# Locating the biaxial strain in the (0001) plane that yields a desired band gap for MoSe2 (P6_3/mmc)

We determine the biaxial strain in the (0001) plane at which MoSe2 (P6_3/mmc) attains a band gap of 0.761 eV to within 0.008 eV, using LDA (VWN) in FLEUR. The crystal structures were relaxed beforehand with PBE+D3(BJ). Runs can be carried out only at -3, -2, -1 and 0 %, with no intermediate settings.

The search begins at -1 %, with a result of 0.714 eV.

This is too low, and one run does not show which direction raises it. A second run at -3 % gives 0.784 eV.

The last two results, joined by a straight line, meet the target at roughly -2.3 %. At -2 %, the nearest setting, the calculation yields 0.745 eV.

Neither -3 % nor -2 %, which are neighbours in the set of available settings, reaches the target of 0.761 eV within the tolerance, although their results lie on opposite sides of it. -2 % gives the closest value, 0.745 eV. A linear estimate places the target at roughly -2.4 %.